The aim is to determine the strain along [111] under uniaxial stress at which the mean nearest-neighbour distance of BeSe (zinc blende) reaches 2.1901 Å to within 0.0020 Å. The question is addressed through calculations with PET-MAD-S 1.6+D3(BJ) in UPET. Runs were possible at -3.6, -2.4, -1.2 and 0 % only, and the discussion below is confined to these settings.

At 0 %, the initial calculation yields a value of 2.2227 Å. At -2.4 %, the calculation gives 2.1900 Å. This setting was selected because the preceding value was too high and because stretching a crystal usually moves its atoms apart. With 2.1900 Å at -2.4 %, the target of 2.1901 Å is met, and the search ends after two runs.